The volume per atom of CoCu5Pt (Cm) was calculated with LAMMPS at the EAM level for several values of the biaxial strain in the (001) plane, until a value of 11.85 Å³ was reached within 0.02 Å³. The search is limited to the values -1, 0, +1 and +2 %, at which calculations can be performed.

The first calculation, performed at 0 %, yielded 11.71 Å³.

The value obtained so far was too low. Since stretching a crystal usually gives it more volume, the search moved to +1 %, which gave 11.85 Å³. With this value, the target is reproduced within the tolerance, and the search was terminated.